### Which of the crystals that contain gallium has the minimum direct gap I want?

Which of 11 crystals that contain gallium has a minimum direct gap of 0.405 eV, within 0.100 eV? I calculated the minimum direct gap with PBEsol in FLEUR, one candidate at a time. The geometries were relaxed beforehand, using PBE. I started from the known mean atomic mass of each candidate:

| candidate | structure | mean atomic mass (u) |
|---|---|---|
| GaInN2 | R-3m | 53.14 |
| AlGaO3 | R3c | 28.94 |
| Al3Ga2In3N8 | P3m1 | 42.31 |
| Ga2InP3 | Imm2 | 57.86 |
| GaAl3N4 | P-43m | 25.84 |
| Ga3As2P | P3m1 | 65.00 |
| LaGaO3 | cubic perovskite | 51.33 |
| LaLuGa2O6 | P4/mmm | 54.93 |
| GaInN2 | P4/nmm | 53.14 |
| ScGaN2 | R3m | 35.67 |
| GaIn3P4 | P-43m | 67.26 |

Among crystals that contain gallium, earlier results suggest that a higher mean atomic mass mostly goes with a smaller minimum direct gap. That gave me a way to choose. The search opens with AlGaO3, whose minimum direct gap turns out to be 3.649 eV. The result is above the target, so I picked Ga2InP3, whose mean atomic mass is higher at 57.86 u. It gives 0.948 eV. Drawing a straight line through the last two results, I expect the target near a mean atomic mass of 63.67 u. The closest candidate left is Ga3As2P, at 65.00 u, which gives 0.460 eV. With this, the search is over: this crystal is the one I was after.